The aim is to find the biaxial strain in the (10-10) plane at which Ba2BiSbO6 (R-3) reaches a mean nearest-neighbour distance of 2.2147 Å, to within 0.0001 Å. We use MACE-MPA-0 calculations, run in MACE 0.3.16. Calculations are only available at the following settings: -1.6, -0.8, 0, +0.8 and +1.6 %.

The first run, at +0.8 %, gives 2.2150 Å.

The value so far is too high. Since stretching a crystal usually moves its atoms apart, the next setting to try is -0.8 %, which gave 2.2089 Å.

Since the target falls between the runs at -0.8 % and +0.8 %, the next run is at 0 %, in between. That gives 2.2147 Å.

This is close enough to the target of 2.2147 Å, and the search ends after three runs.